This brief searches 9 point defects in crystals that contain selenium for one whose change in volume per atom is 0.60 %, to within 0.07 %. Each candidate is calculated in turn with r2SCAN+D3(BJ), using the unnamed plane-wave code.

Earlier calculations give the distance to the site's neighbours for every candidate, as shown in the table.

| candidate | crystal structure | defect | mean distance to neighbours (Å) |
|---|---|---|---|
| Ti3SeS5 | P3m1 | Cl-doped, cell of 36 atoms | 2.53 |
| Al4Se3S | P3m1 | Zn-doped, cell of 32 atoms | 2.46 |
| Sn2TeSeS2 | Cm | As-doped, cell of 24 atoms | 2.70 |
| Al3Ga5Se8 | P3m1 | Si-doped, cell of 64 atoms | 2.42 |
| NbSe2 | P6_3/mmc | V-doped, cell of 24 atoms | 2.55 |
| Se | P3_221 | 3.7% Bi | 2.74 |
| Ga3InTe2Se2 | P3m1 | Si-doped, cell of 32 atoms | 2.38 |
| Cd3Hg3Te4Se2 | Cm | Au-doped, cell of 24 atoms | 2.69 |
| HfSeS | P-3m1 | I-doped, cell of 48 atoms | 2.93 |

Earlier results for point defects in crystals that contain selenium show that those with a larger distance to the site's neighbours mostly have a larger change in volume per atom. This guides the choice of candidates.

1. For I-doped HfSeS, the first candidate, the calculated change in volume per atom is 0.69 %.
2. Since the value is too high, we turn to Se with 3.7% Bi, with a smaller distance to the site's neighbours of 2.74 Å. The result is 0.57 %.

With this result, the search has found its crystal after two runs.